### Adjusting the share of N replaced by O to reach a target lattice parameter a in Si3Ge3N8 (P-6)

A value of the share of N replaced by O is looked for at which the lattice parameter a of Si3Ge3N8 (P-6) lies within 0.0070 Å of 7.8405 Å. The calculations are done in Quantum ESPRESSO with PBEsol. It should be kept in mind that runs are possible at 0, 4.17, 6.25 and 12.5 % and at no other settings.

The search is started at 12.5 %, where 7.9748 Å is obtained. A value that is too high was found at the first setting, which lies at the edge of the available range. All remaining candidates are on one side of it. 6.25 % is therefore chosen, and the result is 7.9009 Å. A linear estimate from the last two runs puts the target at about 1.1 %. Since the nearest setting that can be used is 0 %, the next run is made there. It gives 7.8368 Å. The target is therefore met within the tolerance, and the search ends here after three runs.